Finding a crystal with a chosen formation energy among crystals of space group P3m1 that contain nitrogen

Using PBE calculations in Quantum ESPRESSO 7.5, one crystal at a time, we look among 11 crystals of space group P3m1 that contain nitrogen for a formation energy of -0.24 eV/atom, within 0.04 eV/atom. The table below lists, for each candidate, the mean nearest-neighbour distance obtained in earlier calculations.

```
candidate     mean nearest-neighbour distance (Å)
Ti8VAlC3N3                                   2.20
TaMo5N6                                      1.98
Y3Sc2AlN6                                    2.31
Ta2V3CN4                                     2.12
VWCN                                         2.14
Y3Al3Ga2N8                                   2.00
Nb2CN                                        2.03
GaB2PN2                                      1.66
TiNbCN                                       2.21
AlGa2SbAs2N2                                 2.11
ZnIn6SnN8                                    2.11
```

For crystals of space group P3m1 that contain nitrogen, earlier results indicate that mean nearest-neighbour distance and formation energy mostly run against each other. A larger mean nearest-neighbour distance tends to mean a smaller value of formation energy, and we let this steer the search. The search opens with Ta2V3CN4, whose formation energy is -0.93 eV/atom. The value lies below the target, so the next candidate should have a smaller mean nearest-neighbour distance. We take TaMo5N6, with 1.98 Å, and obtain -0.26 eV/atom. This is the crystal we were looking for, and it took two runs to find it.